For AuSn (NiAs type), the biaxial strain in the (0001) plane is sought at which the volume per atom equals 22.302 Å³ to within 0.070 Å³. The calculations employ r2SCAN and were run in the unnamed code. Calculations can be carried out only at the following settings: -2.4, -1.2, 0, +1.2 and +2.4 %.

The initial run was made at 0 % and produced 22.957 Å³. Because stretching a crystal usually gives it more volume, a value that is too high indicates which side of the range to pursue. The run at −1.2 % was chosen on that basis and yields 22.607 Å³.

A straight line through the last two runs reaches the target at about −2.2 %. The nearest available setting is −2.4 %, which gave 22.329 Å³. This lies within the tolerance of the target, and the search is concluded after three runs.

The table below gives the complete record of runs, arranged in the order in which they were made.

| strain (%) | volume per atom (Å³) |
|---|---|
| 0 | 22.957 |
| −1.2 | 22.607 |
| −2.4 | 22.329 |